Which of the crystals of four elements has the formation energy we are after?

Which of 10 crystals of four elements has a formation energy of -0.318 eV/atom, within 0.070 eV/atom? To find out, we calculate the formation energy with PBEsol in VASP, one candidate at a time. From previous calculations, the candidates have these values of volume per atom:

| candidate | structure | volume per atom (Å³) |
|---|---|---|
| Mg3Zn2CdO6 | P1 | 12.5 |
| Sr2Y2P2C | P-6m2 | 26.3 |
| Al5InSbAs5 | Pm | 24.7 |
| Hf2Ti2VN5 | I4mm | 10.1 |
| Zn2HgSe2S | I-4m2 | 23.3 |
| Li4Mg4Bi3As | P-43m | 23.9 |
| W4MoAs4C | P3m1 | 14.7 |
| Hf4VCN4 | R3m | 11.0 |
| Ti2NbVO8 | C222 | 11.6 |
| AlGa2Ag3S6 | P31c | 18.2 |

Past results for crystals of four elements point the way, since a larger volume per atom in these crystals has mostly come with a higher formation energy. The search begins with AlGa2Ag3S6, giving -0.517 eV/atom. The result is below the target, so we turn to a crystal with a larger volume per atom, namely Zn2HgSe2S (23.3 Å³), which gives -0.526 eV/atom. The result for Zn2HgSe2S moved away from the target, against the rule of thumb, so the volume per atom is not all that counts. The search goes on. Since the value falls short, we look for a larger volume per atom and choose Al5InSbAs5, with 24.7 Å³. Its result is -0.318 eV/atom. With -0.318 eV/atom, Al5InSbAs5 is within range of -0.318 eV/atom, and the search ends after three runs.